Exercise: at which biaxial strain in the (010) plane does the volume per atom of CoNi4Si10 (Immm) reach 12.94 Å³, within 0.01 Å³? Calculations with PBEsol in the unnamed plane-wave code answer this. The available settings are limited to -1, 0, +1 and +2 %.

Start at −1 %: the result is 12.75 Å³.

So far the result is too low, and stretching a crystal usually gives it more volume. This points to 0 %, which gives 12.84 Å³.

Drawing a straight line through the last two points puts the target near +1.1 %. We run the nearest setting, +1 %, and get 12.94 Å³.

The result meets the target 12.94 Å³ within the tolerance, so no further run is needed.